The 10 crystals that contain zinc considered here are calculated one at a time with LDA in GPAW 26.7.0, until one gives an effective hole mass of 0.232 mₑ within 0.050 mₑ. The geometries were taken from an earlier relaxation with PBE+D3(BJ).

Values of the minimum direct gap from earlier calculations are given for each candidate in the table below.

| candidate | structure | minimum direct gap (eV) |
|---|---|---|
| MgZnI4 | P2/m | 2.2 |
| ZnPb3O4 | P4mm | 1.7 |
| ZnPb2I6 | P3m1 | 1.6 |
| MgZnCl4 | P2/m | 4.2 |
| Zn2PI | R3m | 0.7 |
| MgZnBr4 | P2/m | 3.1 |
| ZnSn3O4 | Pmm2 | 1.7 |
| Mg2ZnCl6 | C2/m | 4.5 |
| ZnSnO2 | P4mm | 1.8 |
| ZnSnS2 | Cm | 1.3 |

For crystals that contain zinc, earlier calculations indicate that the effective hole mass is mostly larger where the minimum direct gap is larger. The selection of candidates follows this trend.

Starting with MgZnBr4, one obtains 1.093 mₑ. The value lies above the target, so ZnSnS2, whose minimum direct gap of 1.3 eV is smaller, is calculated next, giving 0.321 mₑ. The straight line through the two most recent results meets the target at a minimum direct gap of about 1.1 eV. Nearest of the rest is Zn2PI, at 0.7 eV, with a result of 0.208 mₑ. With the target of 0.232 mₑ met within the tolerance, the search ends here, after three runs, with this crystal.